## Search among crystals of space group R3m for a specified bulk modulus

Among 10 crystals of space group R3m, one is sought whose bulk modulus equals 56.95 GPa to within 2.00 GPa. Calculations with PET-OMat-S+D3(BJ) in UPET are made for a single candidate at a time. Earlier calculations give the following values of volume per atom for the candidates.

| candidate | volume per atom (Å³) |
|---|---|
| Bi3Sb5 | 32.1 |
| BiSb3Se6 | 26.9 |
| B4AsP3 | 11.9 |
| Al6GaSbAs6 | 23.6 |
| Cd4HgS5 | 25.3 |
| GaInBiAs | 30.3 |
| Hg7Se2S5 | 26.9 |
| In7Sb3As4 | 31.3 |
| GaAlP2 | 20.2 |
| Ga2In3Sb2As3 | 28.7 |

In earlier work on crystals of space group R3m, those with a larger volume per atom were mostly found to have a lower bulk modulus. Candidates are picked with this in mind.

1. The search starts with In7Sb3As4, which gives 47.04 GPa.
2. The value falls short of the target, so the next candidate should have a smaller volume per atom. GaInBiAs, at 30.3 Å³, gives 46.17 GPa.
3. The result for GaInBiAs moved away from the target, against the rule of thumb, so the volume per atom is evidently not the only factor. The search continues. With the value below the target, a candidate with a smaller volume per atom is needed, and Ga2In3Sb2As3 (28.7 Å³) gives 50.54 GPa.
4. This is too low, so a crystal with a smaller volume per atom comes next: BiSb3Se6, whose volume per atom is 26.9 Å³. It gives 40.82 GPa.
5. The rule of thumb fails for BiSb3Se6, whose result lies further from the target, so the volume per atom cannot be all that matters. The search continues from here. Since the result is below the target, Cd4HgS5 is chosen next for its smaller volume per atom of 25.3 Å³. Its result is 57.67 GPa.

With this the search is complete after five runs: this is the crystal required.